Which of 11 films with (010) faces that contain arsenic has an electron affinity of 4.419 eV, within 0.020 eV? The electron affinity is calculated with LDA in GPAW, one candidate at a time. Geometries come from an earlier relaxation with r2SCAN.

Earlier calculations give the band gap of each candidate:

```
candidate          crystal structure    film  band gap (eV)
Al4Sb2AsP(010)                    Cm   8.3 Å          0.972
AlIn2As3(010)                   Imm2  12.6 Å          0.752
Al2Ga2AsP3(010)                   Cm   9.8 Å          0.909
GaIn2AsP2(010)                    Cc  18.5 Å          0.776
Ga3In3Sb2As4(010)                 Cm  19.2 Å          0.222
AlGa4As5(010)                     Cm   8.1 Å          1.052
GaIn2SbAs2(010)                 Imm2  19.3 Å          0.252
Al2GaAsP2(010)                  Imm2   3.9 Å          1.978
Ga2InAsP2(010)                    Cm   8.0 Å          1.164
Al2GaAs2P(010)                  Imm2  11.9 Å          1.051
AlIn2AsP2(010)                    Cm  10.3 Å          1.019
```

Among films with (010) faces that contain arsenic, earlier results show that a larger band gap mostly goes with a smaller electron affinity, and the choice follows this. First up: Al4Sb2AsP(010), with an electron affinity of 4.207 eV. With the value too low, AlIn2As3(010) is tried next for its smaller band gap of 0.752 eV. Result: 4.379 eV. Below target, so the search moves to a smaller band gap: GaIn2SbAs2(010) at 0.252 eV gives 4.418 eV. The search ends here, after three runs: this crystal meets the target, 4.419 eV.